Which of 8 crystals of space group P-3m1 has a minimum direct gap of 0.451 eV, within 0.100 eV? We calculate the minimum direct gap for one candidate at a time, with PBEsol in SIESTA. The structures themselves were relaxed with rev-vdW-DF2, not with the method used for the values.

The mean atomic mass of every candidate is already known:

```
candidate  mean atomic mass (u)
WMoTe4                      132
MgB2H8                        5
MgIn2H8                      24
Sc4GeTe7                     95
MgAl2H8                       8
MgGa2H8                      16
GeBi4Te7                    150
Sc2Ge2Te5                    97
```

We can use a trend from earlier results: in crystals of space group P-3m1, a higher mean atomic mass usually comes with a smaller minimum direct gap.

First comes MgB2H8: 4.447 eV.

Since the value is too high, the next candidate has a higher mean atomic mass: WMoTe4 with 132 u, giving 0.911 eV.

Fitting a straight line to the last two points suggests a mean atomic mass of about 149 u. The candidate closest to that is GeBi4Te7 (150 u): 0.419 eV.

This is the crystal we were looking for.